For La (fcc) I look for the share of La replaced by Sc at which the density comes to 3.3 g/cm³, within 0.2 g/cm³, using PBEsol calculations in Quantum ESPRESSO. My calculations are limited to the following settings: 0, 25, 50, 75 and 100 %.

At 0 % I obtain 6.7 g/cm³. My first run used a setting at one end of the range, and the value came out too high. That leaves settings on one side only, so I try 25 % next, which gives 6.1 g/cm³. I have not gone far enough yet, although the direction is right. At 50 % I get 5.3 g/cm³.

The last step went the right way but not far enough, so I go on to 100 %. This gives 3.2 g/cm³. The result lies within the tolerance of the target, so I am done after four runs. Interpolated between the runs, the setting for exactly 3.3 g/cm³ comes to about 97.6 %.